The elastic constant C11 of crystals that contain zinc and the search for a given value

I searched 10 crystals that contain zinc for an elastic constant C11 of 83.18 GPa, allowing 3.00 GPa. The calculations were made with LDA in CP2K, one candidate after another.

The table below lists the formation energy of each candidate, as known from earlier calculations.

| candidate | formation energy (eV/atom) |
|---|---|
| Zn2Sn2TeSe3 (P4/mmm) | −0.273 |
| Zn2GeTe3 (P3m1) | −0.165 |
| Zn2GaPN4 (I-4) | −0.781 |
| ZnGeTe2 (R-3m) | −0.115 |
| ZnPb2Te2S (P-3m1) | −0.358 |
| Zn5HgS6 (P3m1) | −0.810 |
| ZnCdSe2 (P3m1) | −0.579 |
| HgZnTe2 (R3m) | −0.264 |
| Zn2TeSe (I-42d) | −0.543 |
| Zn2PBr (P-6m2) | −0.186 |

In earlier results for crystals that contain zinc, the formation energies and elastic constants C11 mostly move in opposite directions, a higher formation energy going with a lower elastic constant C11. I used this when choosing among the candidates.

For Zn2TeSe, the first candidate, the result was 86.93 GPa.

The result being too high, the next candidate was ZnPb2Te2S, which has a higher formation energy (−0.358 eV/atom). It gave 85.07 GPa.

That result identifies the crystal I was looking for, and no further candidates were examined.